Goal: find the biaxial strain in the (001) plane at which Cs4LiFeBr8 (P4/mmm) has a density of 3.28 g/cm³, give or take 0.01 g/cm³. Method: PBEsol in GPAW. Calculations were possible at 0, +1.5, +3 and +4.5 %, and at no other settings.

The first calculation, at 0 %, gives 3.44 g/cm³. Stretching a crystal usually lowers its density. Given that the value is too high, +3 % is the sensible next setting, and it gives 3.32 g/cm³. Drawing a straight line through the last two results puts the target near +4.0 %. I ran the nearest setting, +4.5 %, and got 3.26 g/cm³. No setting hits the target. +3 % and +4.5 % are neighbours and their results bracket 3.28 g/cm³, yet both fall outside the tolerance. Best of the two is +4.5 % at 3.26 g/cm³. Interpolating linearly, the target would be reached near +4.0 %.